### Tuning the mean nearest-neighbour distance of Hf3Te2 (I4/mmm) by biaxial strain in the (001) plane

We look for the biaxial strain in the (001) plane that brings the mean nearest-neighbour distance of Hf3Te2 (I4/mmm) to 2.9469 Å, to within 0.0020 Å, calculating with r2SCAN+D3(BJ) in the unnamed code. Calculations were possible only at -1.2, 0, +1.2 and +2.4 %.

At 0 %, the first calculation gives 2.9334 Å. The value so far is too low. Since stretching a crystal usually moves its atoms apart, the next setting should lie on the side that corrects this, so we try +1.2 %, which gives 2.9463 Å. With this result inside the tolerance, we can stop the search.